We want to find the share of P replaced by As at which the mean nearest-neighbour distance of AlP (zinc blende) reaches 2.360 Å, within 0.005 Å. We answer this with calculations using PBE+D3(BJ) in CP2K 2026.2. Only the following settings are possible for the runs: 0, 25, 50, 75 and 100 %.

The first run is at 75 %. It gives 2.412 Å. The result is too high. One run is not enough to show the direction. So we also run at 25 %, which gives 2.378 Å. The last change was in the right direction. It was not enough, so we go on to 0 %. This gives 2.361 Å. This is within the tolerance, and the search is finished.